For GeO2 (rutile), the share of Ge replaced by Se is sought at which the gap between filled and empty levels comes to 3.747 eV (within 0.070 eV). Calculations with HISS in the unnamed plane-wave code were used for this. Calculations can be carried out at 0, 6.25, 12.5 and 25 % only.

The initial run was done at 25 % and yields 3.436 eV.
A result that is too low at the edge of the range leaves only one direction open. Accordingly, 6.25 % was chosen next, giving 3.943 eV.
The linear estimate based on the last two points is about 13.5 %. Since 12.5 % is the nearest setting that can be used, it was run next and yields 3.767 eV.
That lies within the tolerance, and no further runs were needed.